The question is which of 10 crystals with the antifluorite structure has a density of states near the Fermi level of 0.40 states/eV per atom, within 0.01 states/eV per atom. To answer it, the density of states near the Fermi level is calculated with SCAN in GPAW, one candidate after the other.

The table lists the volume per atom of each candidate, taken from earlier calculations.

```
candidate  volume per atom (Å³)
Al2Au                    17.827
Al2Pt                    16.838
Mg2Pt                    19.753
Al2Co                    14.568
Al2Ru                    16.213
Al2Ir                    16.415
Ga2Au                    18.124
Cd2Pt                    21.110
In2Pt                    21.222
In2Au                    22.725
```

Earlier results for crystals with the antifluorite structure show that those with a larger volume per atom mostly have a lower density of states near the Fermi level. This guides the choice of candidates.

1. Calculating Ga2Au first gives a density of states near the Fermi level of 0.28 states/eV per atom.
2. To bring the value up, the search moves to a smaller volume per atom. With 14.568 Å³, Al2Co is chosen, and it gives 0.59 states/eV per atom.
3. A linear estimate based on the last two results points to a volume per atom of about 16.747 Å³, and Al2Pt, the nearest remaining candidate at 16.838 Å³, yields 0.37 states/eV per atom.
4. A linear estimate from the last two results places the target near a volume per atom of 16.528 Å³. The closest remaining candidate is Al2Ir (16.415 Å³), which yields 0.40 states/eV per atom.

This crystal is the one that was looked for, and the search ends here.